This search asks at which biaxial strain in the (0001) plane Sn2TeSeS2 (P3m1) reaches a strain normal to the plane of 0.850 %, within 0.200 %. VASP with PBE+D3(BJ) supplies the values. The available runs use -2, -1, +1 and +2 %, and nothing lies in between.

A first run at -2 % returns 1.616 %. The current result is too high. Since a crystal that is stretched in a plane usually gets thinner across it, the next run moves to +1 %, which gives -0.908 %. Drawing a straight line through the last two results, we expect the target at about -1.1 %. The closest setting we can use is -1 %, which yields 0.850 %. That is close enough to the target of 0.850 %, and the search ends here.